# Hunting through crystals that contain sodium for a target minimum direct gap

Using HSE06@PBE in GPAW 26.7.0, I searched 10 crystals that contain sodium for a minimum direct gap of 2.78 eV, within 0.20 eV, one calculation at a time. All structures were first relaxed with PBEsol, and the calculations start from those. Here is the mean atomic mass of each candidate, known in advance:

```
candidate	mean atomic mass (u)
RbNaO (P4/nmm)	41.49
Na3SbSe4 (I-43m)	63.33
NaZnF3 (Pnma)	29.07
NaNbN2 (R-3m)	35.98
Na2WO4 (spinel)	41.97
NaAgBrCl (R3m)	61.55
NaLaMg4Bi4 (P2/m)	109.50
NaSnP (P6_3mc)	57.56
Na3GaO3 (C2/m)	26.67
Na3BiO4 (Cmmm)	42.74
```

Earlier results for crystals that contain sodium show that those with a higher mean atomic mass mostly have a smaller minimum direct gap, and I used this to guide my choice.

I started with Na3SbSe4, which gives 1.79 eV. Falling short of the target, I turned to a crystal with a lower mean atomic mass, Na3BiO4 at 42.74 u. It gives 2.42 eV. Drawing a straight line through the last two results, I expect the target near a mean atomic mass of 30.97 u. The closest candidate left is NaZnF3, at 29.07 u, which gives 6.31 eV. A linear estimate points to a mean atomic mass of roughly 41.47 u. Among the remaining crystals, RbNaO is closest at 41.49 u, and its result is 2.30 eV. The value is too low, so the next candidate has a lower mean atomic mass: NaNbN2, at 35.98 u, giving 2.64 eV. This is the crystal I was looking for, and the search ends after five runs.